**How to pick, from crystals of space group I-4m2 that contain silicon, a crystal with a given volume per atom**

Here we search among 13 crystals of space group I-4m2 that contain silicon for a crystal with a volume per atom of 22.04 Å³, give or take 0.50 Å³. Each candidate is calculated separately with r2SCAN in VASP 6.6.1.

The table below gives the mean atomic mass of each candidate, a value we already know before the search begins.

```
candidate   mean atomic mass (u)
Hf2TiSiO8                     47
ZrSi2C3                       31
SiGeO4                        27
W2Si3C5                       51
LuTaSiGeO8                    49
Si7Sn3                        55
TiSiN                         30
ZrSiO4                        31
Si7Ge3                        41
SrEuSi4                       59
LaTaSiGeO8                    46
Si2Ge3Sn                      65
ZrHf2SiO8                     50
```

For crystals of space group I-4m2 that contain silicon, earlier results suggest that a higher mean atomic mass usually goes together with a larger volume per atom. This gives us a useful hint about which candidate to try next.

A first calculation for ZrHf2SiO8 gives 11.96 Å³. That falls short of the target, so we move to a higher mean atomic mass and calculate Si2Ge3Sn (65 u). The result is 23.64 Å³. Estimate by straight line: mean atomic mass ≈ 63 u. Next SrEuSi4 (59 u): 21.71 Å³. That is close enough to 22.04 Å³, which makes this crystal the one we wanted. We needed three runs to find it.